We look among 11 crystals of space group R-3m for one whose volume per atom is 17.291 Å³, to within 0.800 Å³. Each candidate is calculated separately with PBE in VASP.

The mean atomic mass of every candidate is already known:

```
candidate	mean atomic mass (u)
Hf3RuN4	86.6
Mg3Zn2O5	28.4
EuZnTe2	118.1
Al4In	44.5
Dy3Mg2CrS8	60.3
Si3Sn2	64.3
Zn2Ag3	90.9
Al2FeB6	19.4
BaPbCl2F2	75.6
TlSbTe2	145.3
TaNbC2	74.5
```

The choice is guided by earlier results for crystals of space group R-3m, in which a higher mean atomic mass mostly meant a larger volume per atom.

Starting with TaNbC2, we get a volume per atom of 11.250 Å³.

Too low. So next a crystal with a higher mean atomic mass: Zn2Ag3, whose mean atomic mass is 90.9 u. It gives 16.826 Å³.

That matches the target of 17.291 Å³, so this crystal is the one, found after two runs.